Target: a mean nearest-neighbour distance of 2.0581 Å (within 0.0020 Å) for V2SiS2N2 (P-6m2). The biaxial strain in the (0001) plane is varied and each setting is calculated with PBE in VASP 6.6.1. Calculations are available only at -2.4, -1.6, -0.8 and 0 %.

Starting at 0 %, the run gives 2.0819 Å. So far the value is too high. It is known that stretching a crystal usually moves its atoms apart. Accordingly -1.6 % is tried next and yields 2.0623 Å. The last step went the right way but not far enough, so -2.4 % is next. It gives 2.0528 Å. The target of 2.0581 Å lies between the results for -2.4 % and -1.6 %, which are neighbouring settings, but neither result is within the tolerance. The closest is -1.6 %, with 2.0623 Å. A straight line between the two results reaches the target at about -1.95 %.